I want to find the biaxial strain in the (001) plane at which the density of AlP (zinc blende) reaches 2.330 g/cm³, within 0.005 g/cm³, using PBE calculations in VASP 6.6.1. The settings open to me are -2, -1, 0, +1 and +2 %, and nothing else.

I started at 0 % and got 2.307 g/cm³. Result is too low. From physics, stretching a crystal usually lowers its density. Next I ran −1 %, and it gave 2.331 g/cm³.

This is within tolerance, so the search ends after two runs. Interpolated between the runs, the setting for exactly 2.330 g/cm³ is about −0.96 %.